## Looking for the right mean nearest-neighbour distance among crystals that contain silicon

Among 14 crystals that contain silicon, the aim is one with a mean nearest-neighbour distance of 2.69 Å, give or take 0.04 Å. The mean nearest-neighbour distance is calculated with r2SCAN in the unnamed plane-wave code for one candidate after another. Known values of mean atomic mass for all candidates are collected below.

| candidate | structure | mean atomic mass (u) |
|---|---|---|
| Si7Ge | Pmm2 | 33.7 |
| SiGe4 | Imm2 | 63.7 |
| HfWSi | I4mm | 130.1 |
| CuSiSN | P6_3mc | 34.4 |
| Si4Ge3C | P-43m | 42.8 |
| Si3Ge4Sn | Fmm2 | 61.7 |
| Zr3MoSi2 | Fmm2 | 71.0 |
| Si2GeSnO8 | P1 | 31.3 |
| Ag2HgSiTe4 | I-42m | 119.4 |
| Si4Ge3Sn2Pb2C5 | Pm | 65.1 |
| CoPdSi | P-62m | 64.5 |
| Ti4Ni5SiGe2 | C2 | 54.9 |
| Si3C | P2_1/m | 24.1 |
| LuScSi2O7 | C2 | 35.3 |

A useful pattern holds for crystals that contain silicon in earlier results: a higher mean atomic mass mostly comes with a larger mean nearest-neighbour distance.

The first candidate is CoPdSi, and its mean nearest-neighbour distance comes out as 2.33 Å. Below the target, then. Next in line is Ag2HgSiTe4, chosen for its higher mean atomic mass of 119.4 u, and it gives 2.64 Å. A linear estimate aims at a mean atomic mass of about 128.3 u, and HfWSi, at 130.1 u, is the nearest candidate remaining. It gives 2.69 Å. This crystal fits, and the search ends here.